# Adjusting strain along [100] under uniaxial stress to reach a given transverse strain in CdGeP2 (I-42d)

This search finds the strain along [100] under uniaxial stress for which CdGeP2 (I-42d) reaches a transverse strain of 0.56 %, with a tolerance of 0.05 %. Runs use PBEsol in GPAW. Runs are possible only at -1.5, -0.75, +0.75 and +1.5 %.

The first run, at -0.75 %, gives 0.27 %.

The current value is too low, and a crystal that is stretched in one direction usually shrinks across it. The search therefore moves to -1.5 %. The result there is 0.54 %.

The result lies within the tolerance, and no further runs are needed.